Calculations with r2SCAN+rVV10 in the unnamed code are used to find the share of Co replaced by Ni at which Hf3Co2Si3 (Cmcm) has a density of 10.252 g/cm³, to within 0.004 g/cm³. No settings other than 0, 25, 50, 75 and 100 % were considered in the runs.

The search is started at 50 %, which gives 10.274 g/cm³. The value exceeds the target, but the direction of change cannot be told from a single run. A further run at 25 % gives 10.294 g/cm³. A straight line through the last two runs reaches the target at about 77 %. The nearest available setting, 75 %, gives 10.254 g/cm³. This result lies within the tolerance, so no further runs are made.

Each run described above is listed in the table, in order of execution.

```json
[
  {"share replaced (%)": 50, "density (g/cm³)": 10.274},
  {"share replaced (%)": 25, "density (g/cm³)": 10.294},
  {"share replaced (%)": 75, "density (g/cm³)": 10.254}
]
```